For ZrHfTi2W8 (P3m1), the biaxial strain in the (0001) plane is varied until the strain normal to the plane reaches 1.8 % within 0.2 %. All runs use r2SCAN in the unnamed code. The workflow accepts -2.4, -1.2, +1.2 and +2.4 % as settings and no others.

At +1.2 %, the first run yields -1.1 %. It is known that a crystal that is stretched in a plane usually gets thinner across it. As the value so far is too low, -2.4 % is the appropriate next setting. It yields 2.3 %. The target falls between the runs at -2.4 % and +1.2 %. The next run, at -1.2 %, yields 1.1 %. Between -2.4 % and -1.2 % the result passes the target of 1.8 %, but both values stay outside the tolerance and no further setting is available. The best result is 2.3 %, at -2.4 %. A straight line through the two results reaches the target at about -1.9 %.

The following table records every run in the sequence in which it was carried out.

```json
[
  {"strain (%)": 1.2, "normal strain (%)": -1.1},
  {"strain (%)": -2.4, "normal strain (%)": 2.3},
  {"strain (%)": -1.2, "normal strain (%)": 1.1}
]
```